Which pressure brings the lattice parameter b of Nb2Pd3Se8 (Pbam) to 14.614 Å, within 0.020 Å, can be answered with PBEsol calculations in Quantum ESPRESSO 7.5, and that is what was done here. Only 0, 1.5, 3 and 6 GPa are available as settings for the runs.

At 0 GPa, the first result is 15.055 Å. The value so far is too high, and since pressure usually shortens the lattice parameters, the next setting to try is 3 GPa, which gives 14.783 Å. Following a linear estimate based on the last two runs, the target lies near 4.9 GPa. The nearest available choice, 6 GPa, gives 14.612 Å. That meets the target within the tolerance, so we can stop here.